## Search over pressure for a prescribed density of SnPb2Se3 (Pmmm)

The question is at which pressure the density of SnPb2Se3 (Pmmm) equals 9.19 g/cm³, to within 0.03 g/cm³. It is answered by PBEsol calculations carried out in VASP 6.6.1. Runs are available only at the following settings: 0, 1.5, 3 and 4.5 GPa.

The initial calculation at 0 GPa yields 8.59 g/cm³. The current result is too low. It is known that pressure raises the density. Accordingly, 1.5 GPa is chosen next. Result: 8.80 g/cm³.

A straight line through the two most recent results crosses the target at approximately 4.3 GPa. Calculated at 4.5 GPa: 9.18 g/cm³. This value lies within the tolerance around the target of 9.19 g/cm³, so the search stops here.